The task: among 11 crystals of four elements, find a crystal with a longitudinal speed of sound of 4.99 km/s, within 0.10 km/s. UPET 0.3.1 with PET-OMAD-S+D3(BJ) calculates one candidate after another. For each candidate, the volume per atom is already known from earlier calculations:

\begin{tabular}{lrr}
\hline
candidate & structure & volume per atom (Å³) \\
\hline
Cs2SnPbI6 & Pmc2\_1 & 39.7 \\
InCd2AgSe4 & I-42m & 26.8 \\
Al3InAs2N2 & C2 & 16.2 \\
MgZn2SeS2 & I-4m2 & 20.7 \\
Mg2Cd2Te3Se & Fmm2 & 30.8 \\
Cs4Pb4BrCl11 & Pm & 30.9 \\
ZrHf3Si4Se4 & I4mm & 17.0 \\
NaInW2O8 & P2 & 11.9 \\
Sc2AlInN4 & P3m1 & 13.2 \\
InCd2CuSe4 & I-42m & 25.2 \\
Ir2SbAsS2 & P2\_1 & 16.7 \\
\hline
\end{tabular}

Among crystals of four elements, a larger volume per atom mostly goes with a lower longitudinal speed of sound, as earlier results show. The search uses this to choose its candidates. A first calculation for ZrHf3Si4Se4 yields 5.32 km/s. A larger volume per atom should bring the value down, so we try InCd2CuSe4 (25.2 Å³) and find 3.75 km/s. Too low, so we pick a crystal with a smaller volume per atom, namely MgZn2SeS2 at 20.7 Å³. It yields 5.06 km/s. That matches the target of 4.99 km/s, and the search stops after three runs.